The target is a formation energy of −2.35 eV/atom, within 0.10 eV/atom, among 16 crystals that contain aluminium. The formation energy is obtained for one candidate at a time from PBE+U calculations in VASP 6.6.1. The mean atomic mass of each candidate is already known and is listed below.

```
candidate,structure,mean atomic mass (u)
Li3CrAl2O6,P2_1/c,18.6
ZnAlFeO4,Imma,30.3
Eu2Al3Co14,R-3m,63.7
MnAlNiO4,Imma,29.2
EuMgAl3Co,Pmma,52.7
KMnAl10O17,R3m,21.9
GdAl3Pd,Cmmm,68.9
Gd3Al2P4,C2/c,72.2
AlGaFeO4,Imma,30.9
EuAl9Pt,P6_3/mmc,53.6
GdAl7Ag3,R-3c,60.9
Gd3MgAlS7,P6_3,62.3
Gd2AlRu2,Cmce,108.7
EuAl6InCu5,Imm2,57.4
Na2AlNiF7,Imma,24.1
Sr2VAlO5,Ima2,37.0
```

For crystals that contain aluminium, earlier results indicate that the formation energy is mostly higher where the mean atomic mass is higher. The choice of the next candidate follows this.

The search begins with Na2AlNiF7, which gives −3.19 eV/atom.

As the value falls short of the target, the next candidate is chosen with a higher mean atomic mass. This is AlGaFeO4 (30.9 u), which yields −2.43 eV/atom.

This crystal is the one looked for, and no further candidates need to be examined.